A sequence of runs with Stillinger-Weber in LAMMPS 22 Jul 2025 is carried out to identify the strain along [0001] under uniaxial stress at which the volume per atom of Zn5CdS6 (R3m) equals 20.51 Å³ within 0.01 Å³. The settings considered here are restricted to -1, 0, +1 and +2 %.

A first calculation at 0 % gives 20.57 Å³.

It is known that stretching a crystal usually gives it more volume. With the current value too high, the calculation was therefore repeated at −1 %, which yielded 20.51 Å³.

With this value, the target of 20.51 Å³ is met within the tolerance, so the search was ended after two runs.